Search of crystals of four elements for a wanted minimum direct gap

Here the task is to pick, out of 15 crystals of four elements, one whose minimum direct gap is 2.934 eV, within 0.100 eV. Each candidate is run separately with LDA in GPAW 26.7.0. Before these runs, all structures were relaxed with r2SCAN. Below is the mean atomic mass of each candidate, which is known in advance.

| candidate | structure | mean atomic mass (u) |
|---|---|---|
| Y4MgZnS8 | F-43m | 50.1 |
| ScGe4Bi3Te10 | Pm | 124.4 |
| Ba2HfTiO6 | P4/mmm | 59.7 |
| BaSrHf2O6 | P4/mmm | 67.8 |
| Al2Ga3InAs6 | P3m1 | 69.0 |
| SnPb2Te2Se | P-3m1 | 144.5 |
| Ba2ZrTiO6 | Fm-3m | 51.0 |
| NaYBr2Cl2 | R3m | 57.1 |
| Al2Ga2AsP3 | Cm | 45.2 |
| Li2WSnO6 | R3 | 41.2 |
| Na2MgC2O6 | R-3 | 17.3 |
| BaSrZr2O6 | Amm2 | 50.3 |
| Sc2GeTe2Se2 | Imm2 | 82.2 |
| Zn3Pb3Te5S | P3m1 | 124.0 |
| Mg3CdSeS3 | Amm2 | 45.1 |

The choice is guided by a trend seen in earlier results for crystals of four elements: a higher mean atomic mass mostly goes with a smaller minimum direct gap. A first run on Mg3CdSeS3 yields 1.721 eV. Since the result is below the target, I picked Na2MgC2O6, with a lower mean atomic mass of 17.3 u, and got 4.502 eV. The last two results, joined by a straight line, reach the target at a mean atomic mass of about 33.0 u. So next is Li2WSnO6, with 41.2 u, giving 2.977 eV. This crystal matches 2.934 eV within tolerance, which ends the search.